Calculations with PET-OMAD-S in UPET 0.3.1 determine at which pressure the minimum optical phonon frequency of FeSi (P2_13) comes to 204.8 cm⁻¹ within 1.0 cm⁻¹. The available settings are limited to 0, 4, 8, 12 and 16 GPa.

At 0 GPa, the first calculation yields 198.7 cm⁻¹. Since the first run starts from the edge of the range and gives too low a value, the search can only move one way. The run with 4 GPa follows and gives 202.9 cm⁻¹. The direction is right but the step too small, so the next run uses 8 GPa and gives 207.8 cm⁻¹. The target of 204.8 cm⁻¹ falls between the results of the adjacent settings 4 GPa and 8 GPa. Both miss the tolerance, so the search finds no suitable setting. The best of the two is 4 GPa, which gives 202.9 cm⁻¹, and a straight line between the results meets the target at about 5.6 GPa.